Calculations with Stillinger-Weber in LAMMPS were used to find the biaxial strain in the (0001) plane giving ZnS (P6_3mc) a density of 4.231 g/cm³, within 0.007 g/cm³. The set of settings was fixed in advance at -4.5, -3, -1.5 and 0 %, so runs could be made at these values only.

The run at 0 % came first and gave 4.096 g/cm³. The result up to this point was too low, and stretching a crystal usually lowers its density. The search therefore went on with -1.5 %, which gave 4.147 g/cm³. A straight line through the last two runs reached the target at about -4.0 %. The nearest setting available, -4.5 %, gave 4.229 g/cm³. The result fell within the tolerance, and no further runs were needed.